Here we search 12 crystals of space group Imm2 that contain oxygen for one whose density comes to 5.2 g/cm³ within 0.2 g/cm³. Calculations with SevenNet-l3i5 in SevenNet 0.13.0 are run for one candidate at a time. The mean atomic mass is already known for every candidate and is listed in the table below.

| candidate | mean atomic mass (u) |
|---|---|
| KLaRu2O6 | 47.6 |
| SrCaZr2O6 | 40.6 |
| YNbO4 | 41.0 |
| MgSc2ZnAl2O8 | 25.8 |
| Ta2Sn2Pb4O13 | 77.9 |
| SrCaHf2O6 | 58.1 |
| CaHfAl2O6 | 36.9 |
| KLaZr2O6 | 45.6 |
| Hf2GeSnO8 | 56.4 |
| SrCaSn2O6 | 46.1 |
| BaCaZr2O6 | 45.6 |
| SrCaTi2O6 | 31.9 |

To choose among the candidates, we relied on a trend seen in earlier results for crystals of space group Imm2 that contain oxygen: a higher mean atomic mass mostly goes with a higher density.

We start with SrCaHf2O6. Its density is 7.1 g/cm³. That is too high. The next candidate should have a lower mean atomic mass, so we choose YNbO4, with 41.0 u, and obtain 3.0 g/cm³. Drawing a straight line through the last two results, we expect the target near a mean atomic mass of 50.2 u. The closest remaining candidate is KLaRu2O6 (47.6 u), which yields 6.3 g/cm³. This is too high, so we next take a crystal with a lower mean atomic mass: KLaZr2O6, whose mean atomic mass is 45.6 u. It gives 5.3 g/cm³. So this is the crystal that was sought, and the search ends at this point.